Screening elemental crystals by Young's modulus

Which of 9 elemental crystals has a Young's modulus of 52.78 GPa, within 2.00 GPa? We calculate the Young's modulus for one candidate at a time, using PET-MAD-S 1.6 in UPET 0.3.1. Before we begin, it helps to see what is known. Earlier calculations give the following mean nearest-neighbour distances for the candidates.

\begin{tabular}{lrr}
\hline
candidate & structure & mean nearest-neighbour distance (Å) \\
\hline
Ca & bcc & 3.816 \\
As & Pm-3m & 2.712 \\
Na & bcc & 3.656 \\
Sn & diamond & 2.850 \\
Sb & R-3m & 2.915 \\
Ca & fcc & 3.936 \\
W & bcc & 2.746 \\
Lu & hcp & 3.401 \\
Te & P3\_221 & 2.831 \\
\hline
\end{tabular}

A trend from earlier results guides the choice. Among elemental crystals, those whose mean nearest-neighbour distance is larger mostly have a Young's modulus that is lower.

Our first calculation is for Na. The Young's modulus is 9.02 GPa. That is too low, so next we pick a crystal with a smaller mean nearest-neighbour distance: Lu, at 3.401 Å. It gives 52.06 GPa. This is within the tolerance of the target, so this crystal is the one we were looking for.